This brief looks for the pressure at which Sn (diamond) has a density of 6.9 g/cm³, to within 0.3 g/cm³. The calculations use LDA and are run with the unnamed plane-wave code. For reference, the available settings are 0, 0.9, 4.5 and 30 GPa, and no others.

The first run, at 30 GPa, gives 8.0 g/cm³. A value that is too high calls for a change of setting, and pressure raises the density. The next choice is 0.9 GPa, with a result of 5.9 g/cm³. The last two points define a straight line that meets the target at about 14.76 GPa. At 4.5 GPa, the closest available setting, the value is 6.3 g/cm³. Neither 4.5 GPa nor 30 GPa gives a result within the tolerance, although the target of 6.9 g/cm³ lies between them and they are neighbours. The closer of the two is 4.5 GPa, at 6.3 g/cm³. Linear interpolation puts the target at about 13.50 GPa.